### Searching crystals that contain tantalum for a target mean nearest-neighbour distance

Among 15 crystals that contain tantalum, we searched for one with a mean nearest-neighbour distance of 2.602 Å, within 0.020 Å, calculating the mean nearest-neighbour distance with PBEsol in GPAW for one candidate at a time.

Each candidate is listed below together with its known mean atomic mass.

\begin{tabular}{lrr}
\hline
candidate & structure & mean atomic mass (u) \\
\hline
ZrTaC2 & P4/mmm & 74.05 \\
TaNbC2 & P321 & 74.47 \\
TaNiH & Amm2 & 80.22 \\
TaCu3As2I2 & Cmm2 & 96.90 \\
Ta3Nb3Si2 & R32 & 109.72 \\
Ti3Ta2CuRu4 & P4mm & 97.33 \\
TaVSiC & R3m & 68.00 \\
Ta4WC5 & Immm & 96.77 \\
Ta6SnSb & Pm-3 & 165.77 \\
TaW4 & R-3m & 183.26 \\
Ta2Al & P4\_2/mnm & 129.63 \\
Na2TaNbO6 & P4/m & 41.58 \\
HfTaN2 & P4/mmm & 96.86 \\
ScTaInC & P6\_3mc & 88.18 \\
Ta3NbSe16I2 & F222 & 97.87 \\
\hline
\end{tabular}

Previous results on crystals that contain tantalum showed the mean atomic mass and the mean nearest-neighbour distance mostly rising together, those with a higher mean atomic mass having a larger mean nearest-neighbour distance. This guided the search.

We began with HfTaN2, which gave 2.219 Å. The value lay below the target, and the search moved to a higher mean atomic mass. The candidate Ta6SnSb, with a mean atomic mass of 165.77 u, gave 2.695 Å. To lower the result, we selected Ta2Al, whose mean atomic mass of 129.63 u was lower, and obtained 2.643 Å. From a straight line through the two latest results, the target was expected near a mean atomic mass of 101.14 u. We therefore calculated Ta3NbSe16I2, with 97.87 u, and obtained 2.521 Å. The last two results, joined by a straight line, pointed to a mean atomic mass of about 118.96 u. Among those left, Ta3Nb3Si2 was closest at 109.72 u, and it gave 2.608 Å. The search among crystals ended here, as this candidate matched the target within the tolerance.